Among 12 crystals of four elements, one with a mean nearest-neighbour distance of 2.65 Å, within 0.03 Å, is sought. The mean nearest-neighbour distance is calculated for one candidate at a time at the PET-OMat-S level with UPET. The candidates are listed below together with their known mean atomic masses.

| candidate | mean atomic mass (u) |
|---|---|
| CuAgAs2Te2 (Pmn2_1) | 96.1 |
| Al3Ga2InAs6 (P1) | 65.4 |
| Ti2W2CN (I-4m2) | 81.6 |
| TiTaAl3Co (Amm2) | 61.4 |
| NaLiAu2Ge2 (Imm2) | 94.9 |
| Ti2Ta2Co5Ni (P4mm) | 81.1 |
| Mg2Zn5Te6S (R3m) | 83.8 |
| MgCdHgS3 (P3m1) | 72.2 |
| Sc2GaBN4 (Imm2) | 28.3 |
| CaCoPdSb2 (I-4m2) | 89.8 |
| NaYGe2O6 (P4/mmm) | 35.3 |
| TaNbVC3 (C2/m) | 60.1 |

Candidates are selected on the basis that, for crystals of four elements, earlier results mostly link a higher mean atomic mass with a larger mean nearest-neighbour distance. The first candidate, Sc2GaBN4, yields a mean nearest-neighbour distance of 1.82 Å. Since this result is too low, a crystal with a higher mean atomic mass is selected next: Mg2Zn5Te6S, with 83.8 u, which gives 2.64 Å. The target of 2.65 Å is thus met by this crystal, and no further candidates were examined.